For MgO (rock salt), the thickness of a film with (001) faces is sought at which the band gap comes to 3.80 eV, within 0.01 eV. Each run is a calculation with PW91 in SIESTA. The set of settings at which calculations were possible is limited to 4.2, 6.3, 8.4 and 10.5 Å.

A first run is made at 6.3 Å, giving 3.66 eV. This value is too low. Since a single run does not indicate in which direction to proceed, a second calculation is made at 8.4 Å, which yields 3.75 eV.

Since the last step fell short, the next run proceeds further in the same direction, to 10.5 Å. It gives 3.80 eV. This lies within the tolerance around the target of 3.80 eV, and the search ends after three runs.